### The biaxial strain in the (0001) plane at which Sc2GaN3 (P-3m1) reaches a target mean nearest-neighbour distance

For Sc2GaN3 (P-3m1), we search for the biaxial strain in the (0001) plane that brings the mean nearest-neighbour distance to 2.1888 Å. A result within 0.0010 Å counts as a match. The method is PBEsol, and the program is Quantum ESPRESSO. The runs are limited to -1, -0.5, 0, +0.5 and +1 %.

The first run is at 0 %. It gives 2.1828 Å.

It is known that stretching a crystal usually moves its atoms apart. The current value is too low, so the next setting was +0.5 %. This run gave 2.1886 Å. This is within the tolerance of the target, so the search ends.